The aim of this search is to identify, among 10 crystals of space group Pmm2 that contain nitrogen, one whose density of states near the Fermi level equals 0.79 states/eV per atom to within 0.02 states/eV per atom. Each candidate was calculated individually with SIESTA 5.4.2 at the PBEsol level.

The volume per atom of each candidate, as known from earlier calculations, is listed in the table below.

| candidate | volume per atom (Å³) |
|---|---|
| HfTi2NbN4 | 10.248 |
| AlGaSbN | 18.488 |
| AlGa3Sb3N | 23.319 |
| TiVN2 | 9.012 |
| WMoN2 | 10.037 |
| GaInAsN | 19.005 |
| TaWN2 | 10.379 |
| TaNbCN | 10.847 |
| AlGa3As3N | 19.442 |
| TaNbN2 | 10.665 |

For crystals of space group Pmm2 that contain nitrogen, earlier calculations indicate that the density of states near the Fermi level is mostly lower where the volume per atom is larger. This relation informed the order in which candidates were examined.

Starting with TaNbCN, the calculated density of states near the Fermi level is 0.38 states/eV per atom. This is too low, so a crystal with a smaller volume per atom was chosen next: TiVN2, with a volume per atom of 9.012 Å³. It gives 0.78 states/eV per atom. This crystal is therefore the one sought, and the search ends here.